Using PBE in VASP, we determine at which biaxial strain in the (0001) plane the effective hole mass of LiNbO3 (R3c) comes to 2.091 mₑ, within 0.020 mₑ. Calculations are available only at the following settings: -1.5, -0.75, 0, +0.75 and +1.5 %.

A first calculation at 0 % yields 2.045 mₑ. The value is below the target. One run alone does not show the direction, so we try +0.75 % next and obtain 2.101 mₑ. This is close enough to 2.091 mₑ to stop, after two runs in total.